One at a time, 14 films with (100) faces that contain tin are calculated with PBEsol in VASP 6.6.1 until one reaches a work function of 4.73 eV, within 0.05 eV.

The mean nearest-neighbour distance of every candidate is known from earlier calculations:

```
candidate	crystal structure	film	mean nearest-neighbour distance (Å)
InAg3Sn2(100)	–	7 Å, Sn at the surface	2.8792
SnPb4Se5(100)	I4/mmm	6.4 Å	2.8461
SnBi(100)	I-4m2	15.5 Å	3.1202
Sn4PbTe4Se(100)	I4/mmm	6.6 Å	2.9584
Sn4SeO7(100)	–	11 Å, Se at the surface	2.1133
Sn4PbSe5(100)	I4/mmm	6.3 Å	2.8209
ZrCuSn2(100)	P4/nmm	4.1 Å	2.6475
AgPd2Sn(100)	–	7 Å, Pd at the surface	2.7638
Pt6Si3GeSn2(100)	–	7 Å, Sn at the surface	2.4661
Al3Sn(100)	I4/mmm	6.4 Å	2.9521
Nb3Si3SnAs2(100)	–	10 Å, Sn at the surface	2.5814
SnSb(100)	Pmna	9.0 Å	2.9875
Tl2SnPbTe4(100)	–	7 Å, Tl at the surface	3.0480
Al2Sn2BrN4Cl(100)	–	7 Å, Cl at the surface	1.9854
```

Among films with (100) faces that contain tin, earlier results link a larger mean nearest-neighbour distance to a smaller work function in most cases. The search uses this.

The search starts with Sn4PbSe5(100), which gives 4.26 eV.

This is too low, so the next candidate has a smaller mean nearest-neighbour distance: Pt6Si3GeSn2(100), at 2.4661 Å. It gives 4.41 eV.

A smaller mean nearest-neighbour distance should raise the result, so Sn4SeO7(100) (2.1133 Å) follows and gives 5.34 eV.

The search ends without a match. The results so far and the rule that guided the search indicate that the wanted crystal should have a mean nearest-neighbour distance between 2.1133 Å and 2.4661 Å, but no untried candidate falls in that range. The closest result was that of Pt6Si3GeSn2(100), at 4.41 eV.